The aim here is to find the biaxial strain in the (100) plane at which the minimum direct gap of ScAl2Ga2InN6 (Cm) reaches 2.578 eV, within 0.004 eV. The calculations use r2SCAN in VASP 6.6.1. Only the settings -0.5, 0, +0.5 and +1 % were available for the calculations.

The search begins at +0.5 %, with a result of 2.527 eV. Since the value is too low and one run leaves the direction open, we add a run at +1 %, giving 2.456 eV.

From the last two runs, a linear estimate gives about +0.14 %. We take the nearest available setting, 0 %, and obtain 2.569 eV. The step helped but fell short, so we push on to -0.5 %. The result is 2.578 eV. With this result inside the tolerance, we can stop the search.